A crystal with a surface energy of 2.29 J/m² within 0.07 J/m² is sought among 10 films with (110) faces. The calculations, performed one candidate at a time, employ PET-OMat-S+D3(BJ) in UPET 0.3.1.

Earlier calculations provide the mean nearest-neighbour distance for every candidate, as summarised in the following table.

| candidate | crystal structure | film | mean nearest-neighbour distance (Å) |
|---|---|---|---|
| HfSi2C3(110) | Cmc2_1 | 5.0 Å | 1.875 |
| ZnGeP2(110) | I-42d | 7.8 Å | 2.309 |
| GaAs(110) | zinc blende | 10.2 Å | 2.454 |
| Hf2InPt2Sb(110) | I-42d | 4.5 Å | 2.652 |
| HfSiO4(110) | I4_1/amd | 9.4 Å | 1.721 |
| InSb(110) | zinc blende | 9.4 Å | 2.842 |
| YN(110) | rock salt | 10.4 Å | 2.275 |
| In2Ge2O7(110) | C2/m | 16.0 Å | 1.837 |
| ZnSnSb2(110) | I-42d | 4.5 Å | 2.694 |
| RbCl(110) | CsCl type | 16.5 Å | 3.394 |

Earlier results for films with (110) faces show that those with a larger mean nearest-neighbour distance mostly have a lower surface energy. This tendency guides the choice of candidates.

We begin with RbCl(110), for which the surface energy comes out as 0.29 J/m².

The value lies below the target. The next candidate, HfSi2C3(110), has a smaller mean nearest-neighbour distance of 1.875 Å and gives 2.33 J/m².

This identifies the crystal sought, and no further candidates need to be examined.